At which share of Al replaced by Ga does the volume per atom of Al2O3 (R-3c) reach 9.04 Å³, within 0.06 Å³? We answer this with calculations using HSE06 in VASP. Only the following settings can be used in a run: 0, 25, 50, 75 and 100 %.

The first run, at 25 %, gives 8.76 Å³.

The result is too low, and one point does not give a direction. A second run at 50 % gives 9.04 Å³.

No further runs are needed, because this value is within the tolerance. In total, the search took two runs.